We search for the strain along [001] under uniaxial stress at which the volume per atom of TaC (rock salt) equals 10.992 Å³ within 0.020 Å³, using PBEsol in the unnamed plane-wave code. Runs can only be done at 0, +1.2, +2.4 and +3.6 %. Nothing in between is available.

The search begins at +1.2 %, with a result of 11.027 Å³.

We know that stretching a crystal usually gives it more volume. With the value so far too high, the next setting to try is 0 %. It gives 10.941 Å³.

The search ends without a setting inside the tolerance. 10.992 Å³ falls between the results for 0 % and +1.2 %. Closest: +1.2 %, with 11.027 Å³. Interpolating linearly between the two gives roughly +0.7 %.